My goal was to find, among 9 crystals of three elements, one whose minimum direct gap comes to 6.65 eV within 0.20 eV. I ran HSE06 calculations in VASP for one candidate at a time. All structures had been relaxed with PBEsol first, and I used them as they were.

The mean atomic mass is already known for every candidate, and I list it below.

| candidate | structure | mean atomic mass (u) |
|---|---|---|
| Ti2SN2 | Cmc2_1 | 31.16 |
| PbAsO3 | Fm-3m | 66.02 |
| TaAlO4 | Pnc2 | 45.32 |
| GaIn3N4 | P-43m | 58.78 |
| SnSiO4 | I4_1/amd | 35.13 |
| CaHF | half-Heusler | 20.03 |
| ScGaO3 | R32 | 32.54 |
| Tl2ICl | Amm2 | 142.78 |
| VGaS4 | Cmcm | 41.48 |

Earlier results for crystals of three elements show that those with a higher mean atomic mass mostly have a smaller minimum direct gap, so I used that to guide my choice.

1. The first crystal I calculated was PbAsO3, which gave 2.10 eV.
2. As the last result was too low, the search moved to a lower mean atomic mass and took CaHF (20.03 u), giving 6.67 eV.

That makes this the crystal I was after, matching 6.65 eV closely enough.